Adjustment of the biaxial strain in the (100) plane to reach a chosen maximum atomic spin moment for FeNi (P4/mmm)

Target: a maximum atomic spin moment of 2.485 μB for FeNi (P4/mmm), within 0.006 μB. The setting varied is biaxial strain in the (100) plane, and each run is carried out with WC in FLEUR. The crystal structures were relaxed beforehand with PBEsol. No intermediate settings are available, as runs are limited to -1.5, 0, +1.5 and +3 %.

The search begins with a run at 0 %. The result is 2.519 μB. This is too high, and one run does not show which way to go, so a second run is made at +1.5 %. It gives 2.557 μB. A linear estimate from the last two results puts the target at roughly -1.3 %, so the next run is at -1.5 %. It gives 2.481 μB. With 2.481 μB at -1.5 %, the target of 2.485 μB is met and the search stops after three runs.